Among 9 crystals of space group Pm, one with a band gap of 2.658 eV ± 0.100 eV is to be found. rev-vdW-DF2 calculations in CP2K are made for one candidate at a time. Prior to these calculations, the structures were relaxed with r2SCAN.

Known values of mean atomic mass for all candidates are given in the following table.

```
candidate   mean atomic mass (u)
HfZnAl2N4                  44.23
CoPt3Si3Ge                100.13
TaNbN2                     75.47
ZnAl2GeN4                  31.00
ZrZnAl2N4                  33.32
Ti2PdPtSi4                 63.70
ZnAl2SiN4                  25.43
ZnAl2SnN4                  36.76
Al3GaAs2P2                 45.31
```

For crystals of space group Pm, earlier results indicate that the band gap is mostly smaller when the mean atomic mass is higher. This trend was applied when selecting candidates.

The first candidate is HfZnAl2N4, for which 2.502 eV is obtained. With the result below the target, ZnAl2SnN4 is calculated next, as its mean atomic mass of 36.76 u is lower. This yields 1.003 eV. For ZnAl2SnN4, the value moved away from the target, contrary to the rule of thumb. The mean atomic mass is therefore not the only factor, and the search goes on. With the result below the target, ZnAl2SiN4 is calculated next, as its mean atomic mass of 25.43 u is lower. This yields 2.596 eV. With this, the sought crystal is found, and no further candidates were calculated.